Using PBE+D3(BJ) in CP2K, calculate the effective electron mass of 12 crystals of four elements one by one until one comes to 1.2 mₑ within 0.1 mₑ. These calculations use geometries relaxed earlier with PBEsol.

Previously calculated band gap per candidate:

| candidate | structure | band gap (eV) |
|---|---|---|
| Cs2CdS2O6 | R-3m | 3.339 |
| ZnSiCS | R3m | 0.901 |
| KLaC2O6 | Pmn2_1 | 3.977 |
| Cs4SnPbCl12 | P4/mmm | 1.785 |
| Al2GaSb2As | Imm2 | 0.574 |
| Cs4Si2AsP3 | Cm | 1.179 |
| GaBSO2 | Ima2 | 1.602 |
| Rb2Ge2I3Br3 | Cm | 0.490 |
| Mg3CdH2F6 | C2/m | 5.055 |
| Zn2Al3InO8 | R-3m | 2.812 |
| Mg2Al3GaO8 | Cm | 3.409 |
| Zn6TeSe3S2 | P2 | 0.546 |

Guide for the search: among crystals of four elements, the band gap and the effective electron mass have mostly risen together in earlier results, a larger band gap going with a larger effective electron mass. First candidate: Cs2CdS2O6, effective electron mass 0.6 mₑ. Since the last result is too low, tried Mg3CdH2F6 (a larger band gap, 5.055 eV) and got 1.5 mₑ. A straight line through the last two results puts the target at a band gap of about 4.483 eV. Nearest of those left is KLaC2O6, at 3.977 eV, and it gives 1.2 mₑ. This crystal meets the target of 1.2 mₑ. Search ended after three runs.